Among 13 crystals that contain beryllium, one with a density of 2.0 g/cm³, within 0.2 g/cm³, was sought. The density was calculated for one candidate at a time with VASP at the PBE level. For all candidates, the mean atomic mass was known beforehand. The values are given below.

| candidate | mean atomic mass (u) |
|---|---|
| Be3CdTe4 (P1) | 81.23 |
| CaBeBC (P3m1) | 17.98 |
| VBe3 (P6_3/mmc) | 19.49 |
| BeMo (CsCl type) | 52.48 |
| CaBeSe (P6_3/mmc) | 42.69 |
| Be3Br (P1) | 26.74 |
| Be2Cd2O (P4/mmm) | 51.77 |
| Be3Tl (P6/mmm) | 57.85 |
| Zn3BeTe (P4/nmm) | 66.55 |
| MgBe3 (R3m) | 12.84 |
| Zn4BeO (F-43m) | 47.76 |
| BeBi2 (P6/mmm) | 142.32 |
| MgBe2SO2 (P4mm) | 17.73 |

The selection is guided by earlier results for crystals that contain beryllium, in which a higher mean atomic mass mostly went with a higher density. CaBeSe was calculated first, yielding a density of 3.6 g/cm³. A result above the target was obtained, so MgBe2SO2 was selected, having a lower mean atomic mass of 17.73 u. The calculation gave 2.5 g/cm³. The value exceeds the target. Accordingly, MgBe3, whose mean atomic mass is lower at 12.84 u, was calculated next and yielded 1.4 g/cm³. The search was ended without a match. From the results obtained so far and the rule by which the search was guided, the mean atomic mass of the wanted crystal is expected to lie between 12.84 u and 17.73 u, but none of the untried candidates falls in that interval. The closest result was obtained for MgBe2SO2, with 2.5 g/cm³.